Screening crystals of space group P-43m for a wanted effective electron mass

Using mBJ in VASP 6.6.1, we calculate the effective electron mass of 11 crystals of space group P-43m one by one until one comes within 0.02 mₑ of 0.18 mₑ. The structures used here come from an earlier relaxation with PBEsol.

Here is the band gap of each candidate, taken from earlier calculations.

| candidate | band gap (eV) |
|---|---|
| In4SbP3 | 0.81 |
| Na7LiO4 | 5.18 |
| Cd4Te3Se | 1.71 |
| Al4Sb3As | 1.36 |
| MgZn3Se4 | 3.03 |
| In4Sb3P | 0.44 |
| Mg3CdSe4 | 3.34 |
| Mg3HgSe4 | 2.38 |
| GaAl3As4 | 1.88 |
| Mg3PbSe4 | 2.31 |
| Mg3ZnSe4 | 3.60 |

For crystals of space group P-43m, earlier results suggest that the band gap and the effective electron mass tend to rise together: a larger band gap mostly means a larger effective electron mass. That guides which candidate to try.

1. First up is MgZn3Se4, with an effective electron mass of 0.21 mₑ.
2. That is too high, so we pick a crystal with a smaller band gap next: Mg3HgSe4, whose band gap is 2.38 eV. It gives 0.23 mₑ.
3. The result for Mg3HgSe4 went the wrong way, so the band gap alone does not decide it. We continue with the search. To bring the value down, we choose a crystal with a smaller band gap, namely GaAl3As4 (1.88 eV). The result is 0.19 mₑ.

This crystal meets the target of 0.18 mₑ within the tolerance, and the search ends.